Density of states near the Fermi level of MnAlGe (P4/nmm) as a function of thickness of a film with (100) faces

The search determines the thickness of a film with (100) faces at which the density of states near the Fermi level of MnAlGe (P4/nmm) reaches 0.88 states/eV per atom to within 0.02 states/eV per atom, using LDA calculations in CP2K. Structural relaxation preceded the calculations and was done with PBEsol. The runs are restricted to 3.9, 5.8, 7.7 and 9.6 Å.

The search starts at 7.7 Å, with 0.60 states/eV per atom. The value is too low, and one run does not show which way to go, so 9.6 Å is tried next: 0.56 states/eV per atom. Reversing direction, the next run at 5.8 Å yields 0.83 states/eV per atom. A further step, to 3.9 Å, yields 0.89 states/eV per atom. This is within the tolerance of the target, and the search ends.